**Locating the biaxial strain in the (111) plane at which AlRu (CsCl type) attains a given Fermi velocity**

For AlRu (CsCl type), the question is which biaxial strain in the (111) plane brings the Fermi velocity to 5.75 ×10⁵ m/s, within 0.01 ×10⁵ m/s. This is answered by calculations with PBEsol in VASP. Runs are limited to -1, 0, +1 and +2 %, and no intermediate settings are available.

At 0 %, the starting point, the result is 5.67 ×10⁵ m/s.
This is too low, and a single run does not show which way to go, so a second run is made at +1 %. It gives 5.57 ×10⁵ m/s.
Drawing a straight line through the two most recent points gives about -0.8 % for the target. The closest setting we can use is -1 %, and it yields 5.75 ×10⁵ m/s.
This lies within the tolerance, and the search is complete after three runs in total.